**A target Fermi velocity among crystals of three elements**

The task is to find, among 13 crystals of three elements, a crystal with a Fermi velocity of 3.79 ×10⁵ m/s, to within 0.10 ×10⁵ m/s. Each candidate is calculated separately with PBE in ABINIT. Earlier calculations give the volume per atom of each candidate. The table below lists these values.

```
candidate	structure	volume per atom (Å³)
TaCo2Ru	P4/mmm	13.0
NiRu2Mo	P-6m2	13.7
TiTaSi2	Cmmm	15.4
TaNbMo	P3m1	17.3
TiCu2Ag	Heusler	14.5
TiAlRu2	P4/mmm	14.1
ZrMoN2	P4/mmm	11.2
MnPtAs	half-Heusler	18.2
TaVMo	P3m1	15.9
MnPtSn	half-Heusler	20.2
HfTaC2	P-6m2	11.8
NbWMo2	P2/m	16.4
HfPtSn	half-Heusler	23.1
```

Earlier results for crystals of three elements show that those with a larger volume per atom mostly have a higher Fermi velocity. We use this to guide the choice.

1. We begin with TaCo2Ru. Its Fermi velocity comes out as 3.11 ×10⁵ m/s.
2. We are below the target, so the next crystal should have a larger volume per atom. TiCu2Ag fits, with 14.5 Å³, and gives 3.24 ×10⁵ m/s.
3. From the last two points, a straight line gives a volume per atom of about 20.8 Å³ for the target. We pick MnPtSn, whose volume per atom of 20.2 Å³ is nearest, and obtain 5.42 ×10⁵ m/s.
4. Following the straight line through the last two results leads to a volume per atom near 15.9 Å³. The best match left is TaVMo, at 15.9 Å³. Its value is 3.78 ×10⁵ m/s.

That value is near enough to the target, and we stop here with this crystal.